The goal here is to find the pressure at which KCdF3 (cubic perovskite) has a minimum direct gap of 6.493 eV, within 0.050 eV. We answer this with r2SCAN, using VASP 6.6.1. Keep in mind that the settings are fixed in advance. Only 0, 3, 6 and 12 GPa can be used.

A first calculation at 0 GPa yields 5.588 eV. The first run was made at an extreme setting, and the result was below the target. This leaves settings on one side only. We therefore try 6 GPa next and obtain 6.109 eV.

From the last two runs, a linear estimate gives about 10.4 GPa. The run at 12 GPa, the nearest setting available, yields 6.520 eV. This is within the tolerance, so the search ends after three runs.